In this exercise, the biaxial strain in the (001) plane is varied until the volume per atom of Ti3CN2 (P2_1/m) equals 9.500 Å³ within 0.020 Å³. The values are calculated with PBE using Quantum ESPRESSO 7.5. The admissible settings for a run are -3, -2, -1 and 0 %. No other values can be treated.

The first run, at 0 %, gives 9.769 Å³. Because stretching a crystal usually gives it more volume, a result that is too high tells us on which side of the current setting to look. The next run uses −1 % and yields 9.630 Å³. Drawing a straight line through the two most recent points, we expect the target at roughly −1.9 %. The closest setting we can use is −2 %. It gives 9.492 Å³. The result is within the tolerance, so the target of 9.500 Å³ is met and no further runs are needed.

The runs described above are collected in the following table, in the order in which they were carried out.

```
strain (%)  volume per atom (Å³)
0                          9.769
−1                         9.630
−2                         9.492
```